### Finding a given defect formation energy among zinc vacancies

Goal: a defect formation energy of 2.82 eV, within 0.20 eV, among 10 zinc vacancies. Method PBE, program VASP, one crystal per run.

From earlier calculations, maximum shift of a host atom is already available for each candidate:

| candidate | crystal structure | defect | max. shift of a host atom (Å) |
|---|---|---|---|
| ZrZn2 | cubic Laves | Zn vacancy, cell of 23 atoms | 0.076 |
| Zn3Ni2Si | Fd-3m | Zn vacancy, cell of 23 atoms | 0.097 |
| Zn4TeSeS2 | Pm | Zn vacancy (site 2 of 4), cell of 31 atoms | 0.328 |
| Mg2Zn5O7 | R3m | Zn vacancy (site 3 of 5), cell of 41 atoms | 0.256 |
| ZnCdO2 | Cm | Zn vacancy (site 3 of 3), cell of 35 atoms | 0.979 |
| Mg3Zn2O5 | C2/m | Zn vacancy, cell of 29 atoms | 0.162 |
| MgZn4O5 | R3m | Zn vacancy (site 1 of 4), cell of 29 atoms | 0.261 |
| Zn2BeTeS2 | Imm2 | Zn vacancy (next to 4 S), cell of 29 atoms | 0.140 |
| Zn6SeS5 | P3m1 | Zn vacancy (site 4 of 6), cell of 35 atoms | 0.093 |
| Mn2ZnSe4 | spinel | Zn vacancy, cell of 27 atoms | 0.086 |

The choice of candidates relies on earlier results for zinc vacancies, in which a larger maximum shift of a host atom has mostly come with a higher defect formation energy.

Start with the Zn vacancy in Zn3Ni2Si: 1.21 eV. This is too low, so the next candidate has a larger maximum shift of a host atom: the Zn vacancy in Zn4TeSeS2, with 0.328 Å. It gives 2.76 eV. This is the crystal sought. Search closed.